Among 11 crystals of space group I4/mmm that contain bromine, the aim is a density of 3.67 g/cm³ within 0.30 g/cm³. Candidates are calculated one after another with PBE in VASP.

Already available for all candidates is the mean atomic mass, listed here.

| candidate | mean atomic mass (u) |
|---|---|
| Zr2Br | 87.45 |
| Sc2Br | 56.61 |
| RbBr3 | 81.30 |
| RbBr | 82.69 |
| Er4Br | 149.79 |
| Pt3Br | 166.29 |
| CoBr4 | 75.71 |
| AgBr3 | 86.90 |
| SnH2Br2 | 56.11 |
| BBr2 | 56.87 |
| Au2Br | 157.95 |

Guiding the choice is a trend seen in earlier results for crystals of space group I4/mmm that contain bromine: a higher mean atomic mass mostly goes with a higher density.

1. Starting with Er4Br, the calculation gives 7.61 g/cm³.
2. The next candidate, Zr2Br, has a lower mean atomic mass (87.45 u), as the last result was too high. It gives 6.34 g/cm³.
3. Since the result is too high, the next candidate has a lower mean atomic mass. BBr2, with 56.87 u, gives 3.71 g/cm³.

With this crystal found, the search is complete after three runs.